# Screening crystals that contain aluminium for a target effective electron mass

Candidates: 11 crystals that contain aluminium. Target effective electron mass 0.513 mₑ ± 0.020 mₑ. One calculation per candidate, PBEsol, GPAW. Geometry from a prior relaxation with PBE.

Earlier calculations give the following minimum direct gap for the candidates.

| candidate | structure | minimum direct gap (eV) |
|---|---|---|
| AlInO3 | R3m | 2.2 |
| AlIn2As2P | Cm | 0.4 |
| Y3Al3In2N8 | Cm | 1.4 |
| La2ScAlO6 | P4/mmm | 2.9 |
| YAlGa2N4 | Pm | 2.1 |
| BaHfAl2O6 | R32 | 3.1 |
| BaHfAl2O6 | P4/mmm | 2.4 |
| Al5GaN6 | P31m | 3.6 |
| AlGaBi2O6 | R-3 | 2.6 |
| Al2BAs2P | Imm2 | 0.6 |
| AlGa2As3 | R3 | 0.5 |

Among crystals that contain aluminium, those with a larger minimum direct gap have mostly had a larger effective electron mass in earlier results, so the search uses minimum direct gap as a guide.

Start with AlIn2As2P: 0.035 mₑ.

Below target, so larger minimum direct gap next: BaHfAl2O6 (R32), minimum direct gap 3.1 eV, gives 0.505 mₑ.

This is the crystal sought. Search closed.